## Finding the strain along [001] under uniaxial stress that gives MgO (rock salt) the wanted volume per atom

We want to find the strain along [001] under uniaxial stress at which MgO (rock salt) has a volume per atom of 9.625 Å³, within 0.009 Å³. The runs are done with rigid-ion Morse in LAMMPS 22 Jul 2025. Keep in mind that calculations are available only at -2, -1, 0, +1 and +2 %, so the answer has to be one of these settings.

The calculation at +1 % comes out at 9.576 Å³. So far the result is too low. Recall that stretching a crystal usually gives it more volume. Following that, we try +2 % next and obtain 9.624 Å³. The result lies within the tolerance, and we are done.